The task is to find, among 11 films with (11-20) faces, one whose ionisation energy is 4.7 eV to within 0.1 eV. Each candidate is calculated separately with WC in SIESTA 5.4.2. The band gap of the candidates, from earlier calculations, is as follows.

| candidate | crystal structure | film | band gap (eV) |
|---|---|---|---|
| Zn2TeS(11-20) | R3m | 4.0 Å | 2.93 |
| InBP2(11-20) | R3m | 3.7 Å | 1.25 |
| AgInTe2(11-20) | R3m | 7.0 Å | 0.34 |
| Sn2SbCl(11-20) | R-3m | 4.5 Å | 0.20 |
| Si7C(11-20) | P3m1 | 3.6 Å | 0.71 |
| In2SbAs(11-20) | R3m | 6.7 Å | 0.29 |
| Ge4SnTe4S(11-20) | R3m | 4.2 Å | 0.76 |
| CsBiBrF5(11-20) | – | 8 Å, Br at the surface | 1.32 |
| Bi(11-20) | R-3m | 6.9 Å | 0.28 |
| ZnSnTeC(11-20) | R3m | 7.6 Å | 0.55 |
| Mg2Zn2SeS3(11-20) | P3m1 | 5.9 Å | 2.92 |

For films with (11-20) faces, earlier results show that band gap and ionisation energy mostly rise together: a larger band gap usually means a higher ionisation energy. The choice follows from this.

For the first candidate, AgInTe2(11-20), the calculation gives 4.9 eV. The result is above the target. We therefore turn to a crystal with a smaller band gap, namely Sn2SbCl(11-20) (0.20 eV), and obtain 4.3 eV. Too low. A larger band gap should help, so the next candidate is In2SbAs(11-20), with a band gap of 0.29 eV. It gives 4.7 eV. This is the crystal we were looking for, so the search ends here.